## Searching among crystals that contain zinc for a crystal with a chosen band gap

The aim is to find which of 14 crystals that contain zinc has a band gap of 1.950 eV, within 0.100 eV, calculating one candidate at a time with revTPSS in VASP 6.6.1. All structures come from an earlier relaxation with r2SCAN.

The table gives the known mean atomic mass of every candidate.

```
candidate,structure,mean atomic mass (u)
ZnCd6HgSe8,P1,98.3
Mg2ZnO3,P-3m1,27.0
ZnWSe4,Pnc2,94.2
Mg3Zn5S8,Pm,41.0
ZnCd2Se2S,Cm,80.0
MgZnSn2O6,R3,42.3
La2Zn6SiPb3,P-6m2,110.0
Zn2NiCuS8,P-1,42.5
ZnSn2PbO6,R3,60.6
ZnCdO2,P3m1,52.4
MgZnSiGeO6,Cc,28.6
MgZn5O6,C222,37.3
ZnCdW2Se8,P2,98.1
Na6ZnSn2,C2/m,49.0
```

Guiding the choice is a rule from earlier results for crystals that contain zinc: as mean atomic mass rises, band gap mostly falls.

The first candidate is ZnSn2PbO6, with a band gap of 0.978 eV. The value lies below the target. A candidate with a lower mean atomic mass is needed. Mg3Zn5S8, at 41.0 u, gives 2.565 eV. Joining the last two results by a straight line gives a mean atomic mass of about 48.6 u. Na6ZnSn2, with 49.0 u, is nearest among those left and yields 0.000 eV. From the last two results, a straight line points to a mean atomic mass of about 42.9 u. Closest to that is Zn2NiCuS8, with 42.5 u, which gives 0.000 eV. Too low. Next is MgZnSn2O6, whose mean atomic mass of 42.3 u is lower, with a result of 1.926 eV. That matches 1.950 eV closely enough, so the search stops after five runs.